Biaxial strain in the (100) plane required for a target strain normal to the plane in NbInPb2O6 (Amm2)

Calculations with PBE, carried out in VASP, were used to determine the biaxial strain in the (100) plane at which the strain normal to the plane of NbInPb2O6 (Amm2) equals -1.042 % within 0.100 %. The search is restricted to the computed settings, namely -2, -1, +1 and +2 %.

The first run, at -2 %, gives 1.513 %. As a crystal that is stretched in a plane usually gets thinner across it, and the value obtained so far was too high, the search continued with -1 %. The result was 0.744 %. On a straight line through the last two results, the target lies at approximately +1.3 %. At +1 %, the closest available setting, the value is -0.726 %. The direction was correct, but the target was not yet reached. At +2 %, the result is -1.429 %. Between the adjacent settings +1 % and +2 % the result passes -1.042 %, but neither setting gives a value within the tolerance. The best available is +1 %, which gives -0.726 %. Interpolating linearly between the two suggests that the target would be reached near +1.4 %.

For reference, every run described above is collected in the table below, in chronological order.

```json
[
  {"strain (%)": -2, "normal strain (%)": 1.513},
  {"strain (%)": -1, "normal strain (%)": 0.744},
  {"strain (%)": 1, "normal strain (%)": -0.726},
  {"strain (%)": 2, "normal strain (%)": -1.429}
]
```